**A screen of crystals of space group Cm by effective electron mass**

Calculations with PBEsol, run in VASP, are made one candidate at a time to find which of 12 crystals of space group Cm reaches an effective electron mass of 0.195 mₑ, within 0.020 mₑ. For each candidate, the band gap is already available from earlier calculations.

| candidate | band gap (eV) |
|---|---|
| AlGa2Cd3As3Se3 | 0.47 |
| Zn5CdSe2S4 | 1.33 |
| AlB3N4 | 4.36 |
| Sc2InBiO6 | 2.39 |
| Ba3ZrAl2O8 | 2.68 |
| CdHg3Pb2Te4Se2 | 0.54 |
| Al2Ga3InAs6 | 0.48 |
| CsRbTeSe4 | 0.79 |
| Sc2AlN3 | 1.26 |
| In2SiSnO7 | 1.98 |
| Sc2AlGa3N6 | 2.38 |
| Zn6Al3GaO12 | 1.48 |

Earlier results indicate that, for crystals of space group Cm, the effective electron mass is mostly larger where the band gap is larger. The choice of candidates follows this pattern. Calculating Al2Ga3InAs6 first gives an effective electron mass of 0.043 mₑ. The result lies below the target. The next candidate therefore has a larger band gap: CsRbTeSe4, at 0.79 eV, which gives 0.400 mₑ. Next comes CdHg3Pb2Te4Se2, whose band gap of 0.54 eV is closest to the linear estimate of 0.61 eV. Its result is 0.199 mₑ. This crystal is the one that was looked for, and the search ends here.